Problem: find the share of Sn replaced by Ge for which the mean nearest-neighbour distance of MgSn3O4 (P2_1/m) equals 2.0415 Å within a tolerance of 0.0080 Å. Calculations use WC in SIESTA 5.4.2. Consider only 0, 16.7, 50, 83.3 and 100 %, since runs at any other setting are not possible here.

A first calculation at 16.7 % gives 2.1019 Å.

This is too high. One run does not show which direction lowers the value, so a second run is made at 83.3 %. It gives 1.9994 Å.

From the last two runs, a linear estimate gives 56 %. The run at the nearest setting, 50 %, yields 2.0425 Å.

The value is accepted. In total, three runs were made.